This section looks for a crystal among 11 crystals of the WC type that contain cobalt whose formation energy is 0.175 eV/atom, give or take 0.030 eV/atom. Candidates are calculated one by one with PBEsol in GPAW. For reference, the following table lists the mean nearest-neighbour distance of each candidate, taken from earlier calculations.

<table>
<tr><th>candidate</th><th>mean nearest-neighbour distance (Å)</th></tr>
<tr><td>AlCo</td><td>2.4491</td></tr>
<tr><td>CoPt</td><td>2.6160</td></tr>
<tr><td>CoAg</td><td>2.6668</td></tr>
<tr><td>FeCo</td><td>2.3978</td></tr>
<tr><td>TaCo</td><td>2.6289</td></tr>
<tr><td>ZnCo</td><td>2.5309</td></tr>
<tr><td>CoP</td><td>2.2739</td></tr>
<tr><td>MnCo</td><td>2.4112</td></tr>
<tr><td>MgCo</td><td>2.6531</td></tr>
<tr><td>CoCu</td><td>2.4665</td></tr>
<tr><td>CoPd</td><td>2.5991</td></tr>
</table>

Earlier work on crystals of the WC type that contain cobalt suggests a helpful rule for them: where the mean nearest-neighbour distance is larger, the formation energy is mostly higher as well. This guides the choice.

First up is CoP, which gives -0.438 eV/atom. That is too low, so we turn to a crystal with a larger mean nearest-neighbour distance: CoPd, whose mean nearest-neighbour distance is 2.5991 Å. It gives 0.105 eV/atom. The last two results, joined by a straight line, suggest a mean nearest-neighbour distance of about 2.6410 Å. The closest remaining match is MgCo, with 2.6531 Å, giving 0.344 eV/atom. From a linear estimate based on the last two results, the target lies at a mean nearest-neighbour distance of about 2.6149 Å. Among those left, CoPt is nearest (2.6160 Å) and gives -0.012 eV/atom. A linear estimate through the two most recent results gives a mean nearest-neighbour distance of about 2.6355 Å. Of the candidates still available, TaCo lies nearest at 2.6289 Å, and its result is 0.184 eV/atom. This crystal fits the target of 0.175 eV/atom, which ends the search.